The question was which of 15 crystals of space group Pmc2_1 had a volume per atom of 12.15 Å³, within 0.50 Å³. We calculated the volume per atom one candidate at a time, with MACE-MPA-0 in MACE 0.3.16.

The table below lists the known mean atomic mass of each candidate.

| candidate | mean atomic mass (u) |
|---|---|
| AlBN2 | 16 |
| ScTaGa2Pt2 | 126 |
| SiGe | 50 |
| LiHS | 13 |
| ScNbB2 | 40 |
| GaAlN2 | 31 |
| VGaO4 | 31 |
| TaInSeS | 102 |
| GaAlSb2 | 85 |
| HgGeH2O4 | 42 |
| CoCuSi2 | 45 |
| LuYB8 | 35 |
| ZnCdO2 | 52 |
| GaAlP2 | 40 |
| GaAlAs2 | 62 |

We relied on a trend seen in crystals of space group Pmc2_1. Where the mean atomic mass was higher, the volume per atom was mostly larger too. The next candidate was picked on that basis.

GaAlN2 was calculated first. The volume per atom was 11.18 Å³. The result was below the target. We chose LuYB8, whose mean atomic mass was higher at 35 u. It gave 9.95 Å³. This time the rule of thumb failed. LuYB8 was further from the target. So mean atomic mass was not all that counted, and we continued. Being too low, the result points towards a higher mean atomic mass, so CoCuSi2 is tried next. Its mean atomic mass is 45 u, and it yields 12.30 Å³. That result lay within the tolerance. This was the crystal looked for, found after three runs.